# The refractive index across crystals that contain yttrium and a match to the target

My goal was to find, among 15 crystals that contain yttrium, one whose refractive index comes to 2.242 within 0.050. I ran PBEsol calculations in Quantum ESPRESSO for one candidate at a time.

I already had the band gap of every candidate from previous calculations, listed below.

| candidate | band gap (eV) |
|---|---|
| KYMgN2 (P-4m2) | 1.108 |
| YGaN2 (I-42d) | 2.366 |
| CsKNaYCl6 (F-43m) | 5.033 |
| CsNaYTlCl6 (F-43m) | 4.209 |
| YScN2 (P-4m2) | 1.734 |
| YGaN2 (R-3m) | 1.439 |
| YGa2N3 (P3m1) | 1.314 |
| Ba2YTaO6 (Fm-3m) | 3.433 |
| YHO2 (Pnma) | 4.900 |
| Cs2YAgCl6 (Fm-3m) | 3.696 |
| Ba2YNbO6 (Fm-3m) | 3.041 |
| YH3O3 (P6_3) | 4.015 |
| YAl2N3 (P3m1) | 2.128 |
| YAgSe2 (P3m1) | 1.515 |
| YScF6 (Fm-3m) | 6.895 |

From what we already know about crystals that contain yttrium, a lower refractive index usually comes with a larger band gap. That guided the next pick.

I started with CsKNaYCl6, whose refractive index came out at 1.661. Too low. Next I took Ba2YNbO6, whose band gap is smaller (3.041 eV), and got 2.209. So this is the crystal I was looking for, and I stopped after two runs.